## Screening crystals that contain tin for a required minimum direct gap

Using vdW-DF-C09 in SIESTA, we calculate the minimum direct gap of 14 crystals that contain tin one by one until we find a value within 0.100 eV of 1.451 eV. The volumes per atom of the candidates, known from earlier calculations, are as follows:

```
candidate                  volume per atom (Å³)
Sn4Se3S (Pm)                               25.9
MgSn7O8 (R3m)                              18.1
SrSnO3 (cubic perovskite)                  13.7
MgSn5O6 (P4mm)                             17.3
ZrHf2SnO8 (P1)                             11.8
CaHfSnPbO6 (F-43m)                         13.7
Sr2SnO4 (I4/mmm)                           15.1
SrHf2SnO6 (P4/mmm)                         13.9
PtSnSeS3 (P3m1)                            21.2
SnPb4TeSe4 (R3m)                           29.7
Sr2HfSnO6 (P4/mmm)                         13.7
Si3SnO8 (C2/m)                              9.0
Hf3SnSe5S3 (P3m1)                          23.9
SrTi2SnO6 (P4/mmm)                         11.9
```

For crystals that contain tin, previous results indicate that the minimum direct gap mostly falls as the volume per atom rises: a larger volume per atom tends to mean a smaller minimum direct gap. The choice of candidate follows this trend. Starting with Sn4Se3S, we obtain 0.561 eV. That is below the target, so the next candidate should have a smaller volume per atom: PtSnSeS3, whose volume per atom is 21.2 Å³. It gives 1.185 eV. A straight line through the last two results suggests a volume per atom near 19.2 Å³. MgSn7O8, at 18.1 Å³, is the nearest remaining candidate and yields 1.102 eV. With MgSn7O8, the value moved further from the target, which the rule of thumb did not predict. Volume per atom alone is not enough, so we keep searching. Since the value is too low, the next choice is Sr2SnO4, whose volume per atom of 15.1 Å³ is smaller. It yields 2.794 eV. The last two results, joined by a straight line, indicate a volume per atom of about 17.5 Å³. The next candidate is therefore MgSn5O6, whose volume per atom of 17.3 Å³ is closest, and the calculation gives 1.496 eV. That meets the requirement, and this crystal is the one the search was after. The search took five runs.